Using PBE in the unnamed plane-wave code, we search for the biaxial strain in the (001) plane at which the maximum zone-centre phonon frequency without LO shift of RbK2Mn2F7 (I4/mmm) equals 394.16 cm⁻¹ within 1.00 cm⁻¹. Only the settings 0, +0.5, +1 and +1.5 % are available for runs.

The first result, at 0 %, is 380.90 cm⁻¹. Since the first run, at an extreme setting, came out too low, settings on only one side are left. Next: +0.5 %, giving 386.12 cm⁻¹. A linear estimate from the last two runs puts the target near +1.27 %. We run at +1.5 %, the closest available setting, and get 396.46 cm⁻¹. Since the target falls between +0.5 % and +1.5 %, we try +1 % and get 391.31 cm⁻¹. Neither +1 % nor +1.5 %, adjacent among the available settings, comes within tolerance of the target, although 394.16 cm⁻¹ lies between their results. The nearer one is +1.5 % (396.46 cm⁻¹). Interpolating linearly, the target would be reached at about +1.28 %.